Which of the films that contain germanium has the wanted ionisation energy

Among 11 films that contain germanium, we look for an ionisation energy of 6.2 eV, within 0.1 eV. Calculations with PBE in the unnamed code handle one candidate at a time.

Each candidate's mean nearest-neighbour distance is already known from past calculations. The table gathers them in one place.

| candidate | crystal structure | film | mean nearest-neighbour distance (Å) |
|---|---|---|---|
| Ge2SnTe2S(010) | Cm | 4.2 Å | 2.660 |
| Ge3C(11-20) | P-6m2 | 9.1 Å | 2.118 |
| LaSiGe(100) | I-4m2 | 4.3 Å | 2.668 |
| SiGeO4(010) | P2_1/c | 4.4 Å | 1.752 |
| Si3GeSn2C4(11-20) | P3m1 | 3.4 Å | 1.929 |
| SiGeSnN4(010) | P2_1/m | 6.3 Å | 1.773 |
| Ag4GeCS6(010) | Cm | 5.9 Å | 2.133 |
| ZrGeTe4(110) | Cmc2_1 | 3.9 Å | 2.701 |
| Ge3N4(0001) | P6_3/m | 6.2 Å | 1.798 |
| MgGeP2(010) | Pna2_1 | 12.2 Å | 2.364 |
| Si4Ge2SnC3(11-20) | R3m | 3.5 Å | 1.984 |

In earlier results for films that contain germanium, those with a larger mean nearest-neighbour distance mostly had a lower ionisation energy. This rule shapes which candidate comes next.

The search opens with Ge3C(11-20). Its ionisation energy is 4.3 eV.

The result is too low. The next pick is SiGeO4(010), with a smaller mean nearest-neighbour distance of 1.752 Å. It returns 8.6 eV.

Drawing a straight line through the last two results suggests a mean nearest-neighbour distance of about 1.956 Å. Next is Si3GeSn2C4(11-20), which comes nearest with 1.929 Å. It returns 4.7 eV.

A linear estimate from the last two results points to a mean nearest-neighbour distance near 1.861 Å. The closest remaining candidate is Ge3N4(0001), with 1.798 Å. Its result is 6.2 eV.

The result for Ge3N4(0001) is 6.2 eV, which meets the target of 6.2 eV. The search needed four runs.